The workflow calculates the band gap of 11 crystals of space group I-4, one at a time. It stops when a result lies within 0.1 eV of 2.7 eV. The calculations use r2SCAN in VASP. PBE was used for an earlier relaxation of the crystal structures.

The following table lists the mean atomic mass of the candidates, which is already known.

| candidate | mean atomic mass (u) |
|---|---|
| Hf2VAlO8 | 47 |
| ScZr2TaO8 | 45 |
| In2CuAgSe4 | 90 |
| SrCaW2O8 | 52 |
| LiLaZrHfO6 | 51 |
| SrZrTiPbO6 | 53 |
| LiScZrHfO6 | 42 |
| LiYZrHfO6 | 46 |
| Ga2HgS4 | 67 |
| SnO2 | 50 |
| ZnAl2Se4 | 62 |

Earlier results for crystals of space group I-4 show that those with a higher mean atomic mass mostly have a smaller band gap. This guides the choice of candidates.

The search starts with In2CuAgSe4. The result is 0.0 eV. Since the value is too low, the next crystal needs a lower mean atomic mass. ZnAl2Se4 has a mean atomic mass of 62 u. Its calculated value is 2.7 eV. This crystal meets the tolerance. The search among candidates is complete.